Goal: find which of 17 crystals of four elements comes to a shear modulus of 51 GPa, within 4 GPa. I ran MACE-MPA-0 in MACE 0.3.16, one candidate after another. The table below gives the mean nearest-neighbour distance of each candidate, taken from earlier calculations.

```
candidate,mean nearest-neighbour distance (Å)
YSc2GaN4 (I4/mmm),2.190
CrCoCuPb (F-43m),2.707
Ba2YNbO6 (Fm-3m),2.249
Eu2Al5GaPt2 (Amm2),2.636
Mg2Zn2Te3Se (R3m),2.673
Hf3Rh3Si2Ge (P-6),2.591
Cd4HgSe2S3 (R3m),2.609
Ni3Sn2IN (R3m),2.148
FeCoNi2B4 (Cm),1.950
ZrTi2Pb3O9 (Cmm2),2.022
Ba2LaNbO6 (Fm-3m),2.274
Zr2NbCN2 (I4mm),2.230
LuYAl2O6 (Imm2),1.964
Na2TaNbO6 (R-3),2.086
BaSrAlGa7 (Cm),2.783
CsLuCdS3 (Cmcm),2.728
TaNb2CrN4 (R-3m),2.149
```

The choice follows a trend seen earlier among crystals of four elements, where a larger mean nearest-neighbour distance mostly goes with a lower shear modulus.

The first candidate is Ni3Sn2IN, and its shear modulus comes out as 21 GPa.

That is too low, so next is a crystal with a smaller mean nearest-neighbour distance: FeCoNi2B4, with 1.950 Å. It gives 119 GPa.

The linear estimate from the last two points gives a mean nearest-neighbour distance of about 2.087 Å. Of the remaining crystals, Na2TaNbO6 comes closest at 2.086 Å, with 53 GPa.

That is close enough to 51 GPa, so the search ends with this crystal.